### Finding the biaxial strain in the (0001) plane that gives Al3As2P (P3m1) the wanted mean nearest-neighbour distance

We want the biaxial strain in the (0001) plane at which Al3As2P (P3m1) has a mean nearest-neighbour distance of 2.4211 Å, within 0.0008 Å. The calculations for this are done with PBE+D3(BJ) in CP2K. We can only run the calculations at the following settings: 0, +0.5, +1 and +1.5 %. Values in between are not available.

The first run, at 0 %, gives 2.4088 Å.

The value so far is too low. Since stretching a crystal usually moves its atoms apart, the next run uses +1 %, and it gives 2.4196 Å.

The last step went the right way but not far enough, so we go further, to +1.5 %. This gives 2.4238 Å.

So the search ends without a match. The target, 2.4211 Å, lies between the results of the neighbouring settings +1 % and +1.5 %, and neither is close enough. Of the two, +1 % comes closest with 2.4196 Å. If we join the two results with a straight line, it crosses the target at about +1.18 %.